We're looking through 13 crystals that contain oxygen for a volume per atom of 13.643 Å³, with a tolerance of 0.200 Å³. The volume per atom of each candidate is calculated with SevenNet-0 in SevenNet as we go. Each candidate comes with a known mean atomic mass:

```
candidate	mean atomic mass (u)
Hf2SiSnO8 (I-4m2)	53
NbO2 (P4_2/mnm)	42
NaFe4BiO8 (R3m)	42
Zr2TiSiO8 (I-4)	32
BiFeO3 (R3m)	63
La3Y3Nb2O14 (Pm)	50
Mg4Zn3O7 (R-3m)	29
BaGeO3 (cubic perovskite)	52
Fe2SnPbO6 (P4/mmm)	53
V2CdO6 (C2/m)	34
Ba2TaBiO6 (Pmm2)	76
La3YAl4O12 (Im-3m)	40
AlGaCu2O4 (Pc)	36
```

Because earlier results for crystals that contain oxygen show a higher mean atomic mass mostly paired with a larger volume per atom, the mean atomic mass guides which candidate to try. First up is La3YAl4O12, at 10.874 Å³. This undershoots. The search turns to Fe2SnPbO6, whose mean atomic mass is higher at 53 u. The result is 11.912 Å³. Taking a straight line through the last two results, the target lands at a mean atomic mass near 75 u, so we try Ba2TaBiO6, at 76 u, and get 18.253 Å³. A straight line through the last two results puts the target at a mean atomic mass of about 59 u. Of the candidates left, BiFeO3 is nearest, at 63 u, and gives 13.542 Å³. This is the crystal that meets 13.643 Å³, and we stop.